To find the biaxial strain in the (111) plane that gives ZnTe (zinc blende) a mean nearest-neighbour distance of 2.6693 Å (within 0.0030 Å), I ran a series of PBE calculations in VASP. Runs can be set up at -1, 0, +1 and +2 %, but not at any setting other than these.

At 0 % the result is 2.6760 Å. Here it helps to recall that stretching a crystal usually moves its atoms apart. The value is currently too high, so the next run uses -1 % and gives 2.6604 Å. No setting hits the target. The target of 2.6693 Å lies between the results for -1 % and 0 %, which are neighbouring settings, but neither result is within tolerance. The closest is 0 %, with 2.6760 Å. A straight line between the two results reaches the target at about -0.4 %.